Which of 12 films with (100) faces has an electron affinity of 1.64 eV, within a tolerance of 0.10 eV? To answer this, the electron affinity is computed for each candidate in turn with HSE06@PBE in GPAW. The crystal structures used in these calculations had previously been relaxed with PBEsol. The table below lists the band gap of every candidate, taken from earlier calculations.

| candidate | crystal structure | film | band gap (eV) |
|---|---|---|---|
| LiSiNO(100) | Pca2_1 | 7.8 Å | 5.012 |
| Si3GeC2(100) | C2 | 5.0 Å | 0.571 |
| In2PBr(100) | Pmn2_1 | 6.2 Å | 0.645 |
| LiAlBr4(100) | Cmmm | 16.8 Å | 1.986 |
| MgGeN2(100) | Pna2_1 | 13.7 Å | 2.707 |
| Mg3H2Cl2F2(100) | – | 7 Å, F at the surface | 5.951 |
| Ta2O5(100) | Pmmn | 7.7 Å | 4.465 |
| LaNbSi2O8(100) | I-4m2 | 10.3 Å | 4.400 |
| HfO2(100) | – | 9 Å, Hf at the surface | 4.882 |
| Al2In3As5(100) | Imm2 | 4.2 Å | 2.230 |
| AlInAg2Se4(100) | I-4 | 9.0 Å | 1.481 |
| NaLaCd4P4(100) | P2/m | 7.0 Å | 1.686 |

Earlier results for films with (100) faces show that those with a larger band gap mostly have a smaller electron affinity, and this tendency guides the choice of candidates.

For NaLaCd4P4(100), the first candidate, the electron affinity is found to be 2.91 eV. The value lies above the target. The next candidate is therefore LaNbSi2O8(100), with a larger band gap of 4.400 eV, and its calculation yields 3.71 eV. The result for LaNbSi2O8(100) moved away from the target, contrary to the rule of thumb, which shows that the band gap does not determine the outcome alone. The search continues nonetheless. As the result is too high, Mg3H2Cl2F2(100) is chosen next, its band gap of 5.951 eV being larger. It produces 1.63 eV. With this value the search is complete, as this crystal meets the requirement.